The search covers 13 crystals that contain strontium, of which one with an elastic constant C44 of 20 GPa, to within 3 GPa, is required. Each candidate is calculated individually with PBE in VASP 6.6.1. The candidates, together with their formation energies from earlier calculations, are listed below.

```
candidate         structure  formation energy (eV/atom)
Sr3SnO                Pm-3m                      −1.514
BaSrSO                  R3m                      −2.256
SrMg2Sb2              P-3m1                      −0.757
SrZrAl2O6            P4/mmm                      −2.930
Sr2ZrPbO6            P4/mmm                      −2.437
BaSrNb2O6             Fm-3m                      −2.855
SrZr2SnO6            P4/mmm                      −2.810
SrSnO3     cubic perovskite                      −2.176
Sr4Sb2O              I4/mmm                      −1.580
Sr2HfGeO6             Fm-3m                      −2.830
Sr4As2O              I4/mmm                      −1.611
Sr4P2O               I4/mmm                      −1.552
Sr4Bi2O              I4/mmm                      −1.486
```

Previous results for crystals that contain strontium indicate that the elastic constant C44 is mostly lower where the formation energy is higher. This relation informs the selection.

1. For Sr4Sb2O, the first candidate, the calculation yields 24 GPa.
2. To lower the result, the search moves to a higher formation energy, selecting Sr3SnO (−1.514 eV/atom). The value obtained is 38 GPa.
3. For Sr3SnO, the value departs from the target rather than approaching it. This shows that the formation energy is not all that matters, and further candidates are considered. Since the value exceeds the target, the next candidate should have a higher formation energy. The choice falls on Sr4Bi2O (−1.486 eV/atom), which gives 21 GPa.

Accordingly, this is the crystal that was looked for, and no further candidates need be examined.